### ZnS (P6_3mc): the biaxial strain in the (0001) plane that gives the wanted density

At which biaxial strain in the (0001) plane does the density of ZnS (P6_3mc) come to 4.066 g/cm³, within 0.009 g/cm³? This is determined with PET-OMat-S+D3(BJ) in UPET 0.3.1. Calculations are available for -1.6, -0.8, 0, +0.8 and +1.6 % only.

The first calculation, at 0 %, results in 4.156 g/cm³.

So far the value is too high. +1.6 % is tried next, since stretching a crystal usually lowers its density. It gives 4.064 g/cm³.

The target is thus met within the tolerance after two runs.